For HfVSe4 (Cmmm), the volume per atom is to be brought to 22.886 Å³, within 0.004 Å³, by choice of strain along [100] under uniaxial stress. Each run is a calculation with PBEsol in Quantum ESPRESSO. The calculations are restricted to the settings 0, +1, +2 and +3 %.

Starting at 0 % gives 22.810 Å³. The last result is too low, and stretching a crystal usually gives it more volume. Accordingly, +1 % is tried next. It yields 22.875 Å³. The step was in the right direction but too small. At +3 %, further along, the value is 22.933 Å³. The results at +1 % and +3 % bracket the target. A run at +2 %, which lies between them, gives 22.885 Å³. The tolerance is met, so no further run is needed.